The question is which biaxial strain in the (001) plane brings the in-plane stress of BaSe (rock salt) to 1.74 GPa, within 0.20 GPa. It is answered by SevenNet-0+D3(BJ) calculations carried out with SevenNet. Runs are available at -2, -1, +1 and +2 % and at no intermediate or further settings.

The first calculation is done at −2 % and gives −2.27 GPa. So far the result is too low. From physics, more stretching needs more tensile stress. Accordingly, +1 % was run next, and it gave 0.93 GPa. A linear estimate based on the last two runs gives +1.8 %. This is rounded to the nearest available setting, +2 %, which gives 1.73 GPa. This is within the tolerance, so the search ends after three runs.